# Search over biaxial strain in the (001) plane for a chosen minimum direct gap of Zn2SO4 (P2/c)

We want the biaxial strain in the (001) plane at which Zn2SO4 (P2/c) has a minimum direct gap of 4.942 eV, to within 0.010 eV. To find it we run PBE0@PBE in GPAW 26.7.0 at several settings. The atomic positions and cell shapes used here were obtained earlier with PBE+D3(BJ). Runs are possible only at -1.5, -0.75, 0, +0.75 and +1.5 %.

The first run, at 0 %, gives 4.985 eV. That is too high, and a single run does not tell us which way to go, so we make a second run at +0.75 %. It gives 4.935 eV. That is close enough to 4.942 eV to count, so the search ends after two runs.